Finding a given longitudinal speed of sound among crystals that contain tungsten

Calculations with PBEsol in GPAW 26.7.0 are used, one candidate at a time, to find which of 13 crystals that contain tungsten reaches a longitudinal speed of sound of 4.580 km/s, allowing 0.070 km/s.

Already known for all of them, the mean atomic mass is shown in the following table.

```
candidate   structure  mean atomic mass (u)
Cu2PtW         P4/mmm                 126.5
TiWGe2           P4mm                  94.2
TaW2Mo           Pmmm                 161.1
WSiAs          P4/nmm                  95.6
TiIrWMo         F-43m                 130.0
WTeO6            P4mm                  50.9
WP            WC type                 107.4
NiW3       Cu3Au type                 152.6
WMo2           I4/mmm                 125.2
TaWSi2Ge2        P4mm                  94.4
TaW         CsCl type                 182.4
TaWSi2Ge2        Cmmm                  94.4
Ba2NiWO6        Fm-3m                  61.3
```

Within crystals that contain tungsten, previous results suggest that a higher mean atomic mass usually comes with a lower longitudinal speed of sound, so the mean atomic mass serves as a guide. The calculation for TaWSi2Ge2 (Cmmm), the first candidate, yields a longitudinal speed of sound of 6.186 km/s. As the result is too high, the search moves to a higher mean atomic mass and takes TaW2Mo (161.1 u), which comes out at 5.223 km/s. The value is too high, which points to a higher mean atomic mass. The next choice, TaW at 182.4 u, yields 4.549 km/s. This result lies within the tolerance, and the crystal is the one sought.